I search 16 crystals of space group C2 for a mean nearest-neighbour distance of 2.060 Å, allowing 0.040 Å. One candidate at a time, I compute the mean nearest-neighbour distance with PBE in CP2K 2026.2.

I use the known mean atomic mass of the candidates, given in the following table.

```
candidate,mean atomic mass (u)
Li4ZrPbO6,35
ZrTi2O6,31
Ge2CO6,28
Si4GeSnO12,28
Si2CO6,18
Hf3Ge3N8,62
ZrWSi2Ge2,79
MgSi2SnO7,28
TiMoN,53
W2MoSi3Ge3,85
Sn2CO6,38
SiSn2PbO8,50
MgGa2Se2S2,55
CdSnTeSe,109
MgZn5O6,37
W2MoSiGe5,95
```

I choose using a trend from earlier results for crystals of space group C2: where the mean atomic mass is higher, the mean nearest-neighbour distance is mostly larger as well.

1. I start with ZrWSi2Ge2, whose mean nearest-neighbour distance comes out as 2.598 Å.
2. Too high. I move to a lower mean atomic mass and choose Sn2CO6 (38 u), which gives 1.660 Å.
3. Linear estimate: a mean atomic mass of about 55 u. Among the remaining crystals MgGa2Se2S2 is closest, with 55 u, and I find 2.384 Å.
4. I draw a straight line through the last two results. It meets the target at a mean atomic mass near 47 u, so I take SiSn2PbO8, with 50 u, and get 1.915 Å.
5. Since that falls short, I pick TiMoN, with the higher mean atomic mass of 53 u. Its result is 2.055 Å.

That matches the target of 2.060 Å within the tolerance, so I stop here.